At which strain along [0001] under uniaxial stress does the density of MoSeS (P-6m2) reach 6.17 g/cm³, within 0.01 g/cm³? We answer this with PBE+D3(BJ) calculations in GPAW. No setting other than -1, -0.5, 0, +0.5 and +1 % can be sampled.

The first run, at -1 %, gives 6.28 g/cm³. 0 % is chosen next because the value is too high and stretching a crystal usually lowers its density. This run gives 6.22 g/cm³. A straight line through the last two runs reaches the target at about +0.83 %. The nearest available setting, +1 %, gives 6.17 g/cm³. The result is close enough to the target of 6.17 g/cm³, so no further runs are needed.

Below, the runs appear in the order in which they were made.

```
strain (%)	density (g/cm³)
-1	6.28
0	6.22
1	6.17
```